The band gap across crystals of three elements and how to locate a target value

The task is to find, among 10 crystals of three elements, one whose band gap is 6.095 eV to within 0.100 eV. Each candidate is calculated in turn with HSE06 in VASP. The structures used here had already been relaxed with another method, PBEsol.

To guide the search we use the mean atomic mass, already known for each candidate and listed below.

```
candidate                  mean atomic mass (u)
TiSeS (I2_12_12_1)                           53
LaTeF (P4/nmm)                               95
SiGe5N8 (R-3m)                               36
ZnCd2Te3 (P3m1)                             112
Zn4As2S (P3m1)                               63
BaHfS3 (cubic perovskite)                    82
Ga4InSb5 (I-4m2)                            100
Li7TaO6 (R3)                                 23
In2BAs3 (P3m1)                               78
GaIn2P3 (I-4m2)                              65
```

The search is guided by a trend seen in earlier results for crystals of three elements, where a higher mean atomic mass mostly goes with a smaller band gap. The search starts at LaTeF, and the band gap we obtain is 1.143 eV. Since we are below the target, we move to a lower mean atomic mass. The candidate is Li7TaO6 (23 u), and it gives 6.058 eV. So this crystal fits the target within the tolerance, and we stop here.